At which pressure does Zr3Al (Cu3Au type) reach a change in volume per atom of -3.46 %, within 0.20 %? We determine this by PBEsol calculations with the unnamed plane-wave code. No settings other than 2, 4, 6 and 8 GPa can be used for a run.

At 8 GPa, the first calculation gives -6.41 %.

Because the opening run was made at an extreme setting and already gave a value that is too low, the search can only move in one direction. We continue with 4 GPa, which yields -3.44 %. The result is within the tolerance, which completes the search. In total we made two runs.